Using LDA in Quantum ESPRESSO, we search for the biaxial strain in the (001) plane at which the band gap of CdTe (zinc blende) equals 0.56 eV within 0.01 eV. Keep in mind that runs exist for 0, +0.5, +1 and +1.5 % only.

The first run, at 0 %, gives 0.60 eV.

Our first run sat at the end of the range of settings, and its value came out too high. Only settings on one side remain, so we try +1 % next, which gives 0.53 eV.

A linear estimate based on the last two runs points to about +0.57 %. We take the nearest available setting, +0.5 %, which gives 0.56 eV.

The result is within the tolerance, and the search is finished after three runs.